This section describes how I searched 12 crystals that contain titanium for a density of 4.118 g/cm³ (within 0.200 g/cm³), computing the density for each candidate in turn with LDA in CP2K.

The mean atomic mass of each candidate is already known and is listed in the following table.

```
candidate,mean atomic mass (u)
ZrTi2Pb3O9 (Pm),63.5
TiNiSn (half-Heusler),75.1
TiHS2 (Cmcm),28.2
ZrTi3O8 (P-4m2),30.2
TiSnO4 (P-42_1m),38.4
TiC (WC type),29.9
Ti4CN3 (C2/m),30.7
CaTiO3 (cubic perovskite),27.2
PbTiO3 (R3m),60.6
Ti4CN3 (Pm-3m),30.7
Ti5VN6 (C2/m),31.2
TiTe (NiAs type),87.7
```

In earlier results for crystals that contain titanium, the ones whose mean atomic mass is higher mostly have a density that is higher. This trend, which I apply only within crystals that contain titanium, guided the choice.

Starting with Ti4CN3 (C2/m), I obtain 5.532 g/cm³.

The value is above the target. Moving to a lower mean atomic mass, I calculated CaTiO3, whose mean atomic mass is 27.2 u, and found 4.084 g/cm³.

This crystal is therefore the one I was looking for.